**Selecting from crystals that contain oxygen by bulk modulus**

Among 12 crystals that contain oxygen, one with a bulk modulus of 105.23 GPa, within 5.00 GPa, is sought. Candidates are calculated one at a time with PET-OMat-S in UPET.

The table lists the volume per atom of each candidate from earlier calculations.

```
candidate,structure,volume per atom (Å³)
Gd2O3,P-4m2,16.6
SiO2,I4_1/amd,8.8
SiGe2SnO8,Cmm2,10.0
ScAl2FeO6,P-3m1,10.3
Ru2PbAs2H2O10,C2/m,12.2
BaSrZr2O6,Fm-3m,14.9
Ca2WMoO8,I-4,13.5
Nb2NiSnO8,C2/m,14.2
MgO,wurtzite,12.2
LuFeBi2O6,R3,14.1
VBO3,R-3c,9.4
Ba2HfTiO6,Amm2,14.3
```

In earlier results for crystals that contain oxygen, volume per atom and bulk modulus mostly move in opposite directions, a larger volume per atom coming with lower values of bulk modulus. The next candidate is chosen accordingly. For SiGe2SnO8, the first candidate, the bulk modulus is 205.21 GPa. This is above the target. A candidate with a larger volume per atom should help, and Ba2HfTiO6 has one, at 14.3 Å³. Its result is 127.25 GPa. Through the last two results, a straight line meets the target near a volume per atom of 15.5 Å³. BaSrZr2O6, with 14.9 Å³, is closest of those left and gives 149.90 GPa. BaSrZr2O6 does not follow the rule of thumb: its result is further from the target. Other factors besides the volume per atom play a part, and the search continues. To bring the value down, we pick a crystal with a larger volume per atom: Gd2O3, at 16.6 Å³. This gives 102.97 GPa. This crystal is the one looked for, found after four runs.